# Looking for the share of P replaced by Br that gives AlP (zinc blende) the wanted lattice parameter a

We want the lattice parameter a of AlP (zinc blende) at 5.474 Å, within 0.004 Å, and need the share of P replaced by Br that gets us there. Method: r2SCAN, program: VASP 6.6.1. The available settings are limited to 0, 3.7, 6.25 and 12.5 %, and the answer must be sought among these.

We started at 6.25 % and got 5.494 Å. That is too high, and one run doesn't show which way to go, so we tried 0 % next. It gives 5.472 Å. This falls within the tolerance of the target, and the search ends after two runs.